## Picking a crystal with a set maximum zone-centre phonon frequency without LO shift from crystals that contain bismuth

Calculations with PBEsol+D3, run in SIESTA 5.4.2, are made one candidate at a time to find which of 9 crystals that contain bismuth reaches a maximum zone-centre phonon frequency without LO shift of 202.53 cm⁻¹, within 9.00 cm⁻¹. Earlier calculations give the volume per atom for every candidate, as shown in the table.

```
candidate            volume per atom (Å³)
AlInBiP (P3m1)                      28.36
BiSbS3 (R3m)                        23.85
AlGa3Bi2P2 (Amm2)                   25.43
In2BiSb (R3m)                       35.98
CaMg2Bi2 (P-3m1)                    29.09
AgBiPCl (R3m)                       22.42
GaIn3Bi2As2 (P-4m2)                 31.29
BiSbTe3 (R3m)                       32.18
Al2BiSb (R3m)                       30.54
```

For crystals that contain bismuth, earlier results suggest that the volume per atom and the maximum zone-centre phonon frequency without LO shift tend to move in opposite directions. Candidates with a larger volume per atom are therefore expected to have a lower maximum zone-centre phonon frequency without LO shift.

Calculating AgBiPCl first gives a maximum zone-centre phonon frequency without LO shift of 294.96 cm⁻¹.

Too high. A larger volume per atom should help, so AlGa3Bi2P2 (25.43 Å³) comes next and yields 402.17 cm⁻¹.

Contrary to the rule of thumb, AlGa3Bi2P2 took the value further from the target. The volume per atom is clearly not all that counts, and the search continues. Since the value is too high, we turn to BiSbTe3, with a larger volume per atom of 32.18 Å³. The result is 161.78 cm⁻¹.

A linear estimate based on the last two results points to a volume per atom of about 31.04 Å³, and GaIn3Bi2As2, the nearest remaining candidate at 31.29 Å³, yields 207.80 cm⁻¹.

This is the crystal that was sought, and no further candidates need to be checked.